This section looks for a volume per atom of 12.11 Å³, within 0.50 Å³, among 9 crystals of space group P3m1. We compute the volume per atom of each candidate separately, with LDA in the unnamed plane-wave code.

The mean atomic mass of each candidate is already known. The table lists it.

\begin{tabular}{lr}
\hline
candidate & mean atomic mass (u) \\
\hline
WMoSe2S2 & 83.64 \\
AlGa2Sb3 & 88.62 \\
Rb2KNb3O9 & 42.18 \\
Al2InAs3 & 65.59 \\
MnCdO2 & 49.84 \\
HfTiNbN3 & 60.21 \\
Zn5CdS5O & 51.30 \\
Si4GeC3 & 27.63 \\
ScGa2N3 & 37.74 \\
\hline
\end{tabular}

Among crystals of space group P3m1, earlier results link a higher mean atomic mass to a larger volume per atom in most cases. This guides the search.

The first candidate is Rb2KNb3O9. Its volume per atom comes out at 12.76 Å³.

This is too high. So a crystal with a lower mean atomic mass is next: ScGa2N3, with a mean atomic mass of 37.74 u. It gives 11.94 Å³.

This crystal meets the target of 12.11 Å³. No more candidates need testing.